We screened 10 crystals that contain sulfur for a mean nearest-neighbour distance of 2.55 Å, within 0.02 Å, by calculating one candidate at a time with PW91 in SIESTA 5.4.2.

For all candidates, the mean atomic mass was available beforehand and is listed below.

\begin{tabular}{lr}
\hline
candidate & mean atomic mass (u) \\
\hline
Mg2SeS (P3m1) & 39.9 \\
MgCd2S3 (P3m1) & 57.6 \\
ZrS (NiAs type) & 61.6 \\
Hg6SeS5 (P3m1) & 120.2 \\
Ca2Ti2SO5 (Amm2) & 28.8 \\
Li2Sb2SeS3 (Pm) & 54.1 \\
Cd8Se5S3 (C2/m) & 86.9 \\
ZnNiS2 (C2/m) & 47.0 \\
Zn4CdS5 (R3m) & 53.4 \\
LuS (rock salt) & 103.5 \\
\hline
\end{tabular}

Earlier results for crystals that contain sulfur showed that those with a higher mean atomic mass mostly had a larger mean nearest-neighbour distance. This trend guided the choice of candidates.

First, 2.65 Å was obtained for ZrS. Since the value exceeded the target, the next candidate was chosen with a lower mean atomic mass. The calculation for ZnNiS2 (47.0 u) yielded 2.27 Å. The last two results, joined by a straight line, pointed to a mean atomic mass of about 57.8 u. Among those left, MgCd2S3 was closest at 57.6 u, and it gave 2.51 Å. The search terminated after three runs without identifying the wanted crystal. Its mean atomic mass was constrained by the results and the guiding rule to lie between 57.6 u and 61.6 u, yet the untried candidates all lay outside this range. The result closest to it was 2.51 Å, obtained for MgCd2S3.